# Target lattice parameter c of Nb4Zn3Al6Si3 (Pmm2): determination of the required share of Zn replaced by Ag

The share of Zn replaced by Ag at which the lattice parameter c of Nb4Zn3Al6Si3 (Pmm2) reaches 8.986 Å within 0.050 Å is sought. It is determined by PBE calculations with CP2K. Runs are restricted to 0, 33.3, 66.7 and 100 %, and no other settings can be used.

The first run, at 33.3 %, gives 8.854 Å. Since the result is too low and one run does not show the direction, 100 % is tried next. The result is 9.123 Å. The linear estimate based on the last two runs is 66 %. Taking the nearest available setting, 66.7 %, yields 9.102 Å. The target of 8.986 Å is bracketed by the adjacent settings 33.3 % and 66.7 %, neither of which is close enough. The best available result is therefore 9.102 Å, from 66.7 %. A straight line between the two results reaches 8.986 Å at approximately 51 %.